Which of 12 zinc-doped crystals has a substitution energy of 2.528 eV, within 0.100 eV? The substitution energy is calculated for one candidate at a time, with PBEsol in VASP.

Values of the distance to the site's neighbours from earlier calculations are given below for all candidates.

\begin{tabular}{lrrr}
\hline
candidate & crystal structure & defect & mean distance to neighbours (Å) \\
\hline
Pd4Pt2Si3 & Amm2 & Zn-doped, cell of 36 atoms & 2.544 \\
Al3Ga2InN6 & P3m1 & Zn-doped, cell of 36 atoms & 2.043 \\
LiInO2 & I4\_1/amd & Zn-doped, cell of 32 atoms & 2.133 \\
Al2GaBSb4 & P3m1 & Zn-doped, cell of 32 atoms & 2.561 \\
ScAl3In2N6 & P3m1 & Zn-doped, cell of 36 atoms & 1.979 \\
LiMg7 & P-6m2 & Zn-doped, cell of 32 atoms & 3.096 \\
In2O3 & R-3c & Zn-doped, cell of 30 atoms & 2.121 \\
Al6As5P & Cm & Zn-doped, cell of 36 atoms & 2.426 \\
CdHgS2 & R3m & Zn-doped, cell of 28 atoms & 2.341 \\
CaMg3 & Fm-3m & Zn-doped, cell of 32 atoms & 3.103 \\
ScGa2InO6 & P-3m1 & Zn-doped, cell of 30 atoms & 1.981 \\
AlNi6Cu & P4/mmm & Zn-doped, cell of 32 atoms & 2.487 \\
\hline
\end{tabular}

Among zinc-doped crystals, a larger distance to the site's neighbours has mostly been found together with a lower substitution energy in earlier results, and the selection was guided accordingly.

The calculation for the first candidate, Zn-doped Pd4Pt2Si3, yields 1.181 eV. A crystal with a smaller distance to the site's neighbours is required, as the last value is too low. Zn-doped In2O3, whose distance to the site's neighbours is 2.121 Å, yields 2.524 eV. The target of 2.528 eV is met by Zn-doped In2O3, with 2.524 eV.